Target minimum direct gap within films that contain aluminium

Among 13 films that contain aluminium, one with a minimum direct gap of 2.16 eV is sought. The tolerance is 0.07 eV. Calculations run one by one with VASP and r2SCAN.

Earlier calculations provide the mean nearest-neighbour distance for all candidates. The table gives them.

```
candidate	crystal structure	film	mean nearest-neighbour distance (Å)
Al2CO(11-20)	P-6m2	8.6 Å	1.927
Al3AsP2(010)	Imm2	17.6 Å	2.364
Al3GaBiAs3(11-20)	R3m	8.3 Å	2.475
Al2AsP(110)	Pmn2_1	10.2 Å	2.349
Al3Ga2Sb5(100)	Imm2	4.4 Å	2.611
AlGa2As3(11-20)	P3m1	4.0 Å	2.388
Al5AsP4(100)	Imm2	3.9 Å	2.293
Al4GeO8(001)	C2/m	15.1 Å	1.783
NaAlSi(100)	P4/nmm	8.2 Å	2.689
Al2InSb3(010)	Imm2	20.2 Å	2.692
AlInAs2(11-20)	P3m1	8.3 Å	2.482
Al2SbP(11-20)	R3m	16.6 Å	2.433
AlGaIn3P5(11-20)	R3m	6.1 Å	2.412
```

The choice of candidate follows a rule for films that contain aluminium. In earlier results, a larger mean nearest-neighbour distance mostly came with a smaller minimum direct gap. Candidate one is Al2SbP(11-20). The calculated value is 1.22 eV. The result falls short. Next comes Al5AsP4(100), with a smaller mean nearest-neighbour distance of 2.293 Å. The calculation gives 2.71 eV. The linear estimate from the last two results is a mean nearest-neighbour distance of roughly 2.345 Å. Al2AsP(110), with 2.349 Å, is the closest of those left, and its result is 2.18 eV. This result meets the target of 2.16 eV. The search ends with this crystal.